At which thickness of a film with (110) faces does ZnO (zinc blende) have a band gap of 1.34 eV, to within 0.01 eV? We address this with PBEsol calculations in GPAW. Only the settings 6.4, 8.1, 9.7 and 11.3 Å were available for the runs.

The first run, at 9.7 Å, gives 1.13 eV. The value falls short of the target. A second run at 11.3 Å is needed to find the direction. It yields 1.05 eV. That step led away from the target. So the next setting is 8.1 Å, in the opposite direction. The result is 1.21 eV. The last step went the right way but not far enough. The next run is at 6.4 Å, further on. It gives 1.34 eV. The result falls within the tolerance. In total, the search took four runs.